Task: among 13 crystals of space group Cmcm that contain antimony, find one with a mean nearest-neighbour distance of 2.8058 Å to within 0.0400 Å. Candidates are calculated one after another with PET-OMat-S in UPET.

The candidates with their known mean atomic mass:

```
candidate,mean atomic mass (u)
LiSb2,83.49
InSb,118.29
Na2AuSb,91.18
ZrSbH3,43.20
B2SbP3,39.38
Sb3N5,54.41
Li2AgSb,60.88
PbSbClO2,79.28
K4Sb3,74.52
TaSbO5,54.67
BiSbSe4,107.77
FeSb,88.80
AlSb,74.37
```

The choice is guided by earlier results for crystals of space group Cmcm that contain antimony, where a higher mean atomic mass mostly came with a larger mean nearest-neighbour distance. K4Sb3 goes first and gives 3.3127 Å. Too high, so we chose Sb3N5, with a lower mean atomic mass of 54.41 u. It gives 2.0762 Å. Linear estimate: a mean atomic mass of about 66.28 u. The nearest remaining candidate is Li2AgSb at 60.88 u, which gives 2.7846 Å. That matches 2.8058 Å within the tolerance, so this is our crystal.